The aim was to find the share of O replaced by F at which the density of states near the Fermi level of RuO2 (rutile) reached 0.512 states/eV per atom, within 0.006 states/eV per atom. This was determined by calculations with PBE in VASP 6.6.1. Structural relaxation had been carried out earlier with a different method, PBEsol. Only the settings 0, 6.25, 12.5 and 25 % were open to calculation.

At 12.5 %, the starting point, the result was 0.568 states/eV per atom. The result exceeded the target, but one run alone did not indicate the direction. A second run at 0 % gave 0.641 states/eV per atom. A linear estimate from the last two runs gave about 22.1 %, and the calculation was therefore made at 25 %, the nearest setting, yielding 0.513 states/eV per atom. This lay within the tolerance, and no further settings were tried.

Each of the runs described above appears in the table below, in the order in which it was made.

```
share replaced (%),DOS within 0.4 eV of the Fermi level (states/eV per atom)
12.5,0.568
0,0.641
25,0.513
```